**Matching a set elastic constant C44 within crystals of the CsCl type**

To find which of 13 crystals of the CsCl type reaches an elastic constant C44 of 54.1 GPa within 3.0 GPa, the elastic constant C44 is calculated for one candidate after another with MACE-MPA-0 in MACE 0.3.16. Earlier calculations give the volume per atom of each candidate:

| candidate | volume per atom (Å³) |
|---|---|
| LuAg | 22.71 |
| MgPd | 16.07 |
| ZnAg | 16.09 |
| FePd | 14.35 |
| AlIr | 13.63 |
| CoSi | 10.41 |
| ZnCu | 13.01 |
| ScPd | 18.20 |
| MnPt | 15.12 |
| BeNi | 8.98 |
| MnRh | 14.15 |
| AlCu | 13.23 |
| ZnAu | 16.16 |

For crystals of the CsCl type, previous results link a larger volume per atom to a lower elastic constant C44 in most cases, which informs the next choice.

Starting with FePd gives an elastic constant C44 of 92.3 GPa. Too high. The next choice is ScPd, whose volume per atom is larger at 18.20 Å³. It yields 40.5 GPa. From the last two points, a linear estimate points to a volume per atom of roughly 17.19 Å³. ZnAu, with 16.16 Å³, is the nearest candidate left. Its result is 41.1 GPa. Since the value is below the target, a candidate with a smaller volume per atom follows: MnPt, at 15.12 Å³. Result: 114.3 GPa. A linear estimate from the last two results gives a volume per atom of about 15.98 Å³. The closest remaining candidate is MgPd (16.07 Å³), which yields 55.4 GPa. This crystal meets the criterion, so no further candidates are checked.